## A target minimum optical phonon frequency among crystals of space group R3m

We calculate the minimum optical phonon frequency of 13 crystals of space group R3m one by one with PET-OMat-S in UPET 0.3.1 until one reaches 101 cm⁻¹ within 3 cm⁻¹. Previous calculations already determine the bulk modulus for every candidate, which the table summarises.

| candidate | bulk modulus (GPa) |
|---|---|
| GaBAsN | 129.3 |
| TaVMoC2 | 255.8 |
| Li3Hf2Ir3B | 147.2 |
| LuFeCoO4 | 150.5 |
| Al2Ga3Sb2As3 | 54.1 |
| MgCd4Te4Se | 36.0 |
| MgBe3HgS5 | 68.5 |
| ZnCd3Te3Se | 38.2 |
| Cs2MoBr3Cl3 | 8.6 |
| Y3Sc3AlN7 | 174.4 |
| HfTi4C2N3 | 253.3 |
| Li4NiHg2Sn | 47.9 |
| Be5Hg2TeS6 | 66.5 |

Among crystals of space group R3m, a higher bulk modulus mostly goes with a higher minimum optical phonon frequency, according to earlier results. The search uses this to pick the next candidate.

1. The first candidate is Cs2MoBr3Cl3, and its minimum optical phonon frequency comes out as 29 cm⁻¹.
2. To bring the result up, we take a crystal with a higher bulk modulus, namely Y3Sc3AlN7 at 174.4 GPa. Its result is 72 cm⁻¹.
3. This is too low, so we turn to a crystal with a higher bulk modulus: HfTi4C2N3, with 253.3 GPa, which gives 101 cm⁻¹.

With this value within the tolerance, the search has found its crystal after three runs.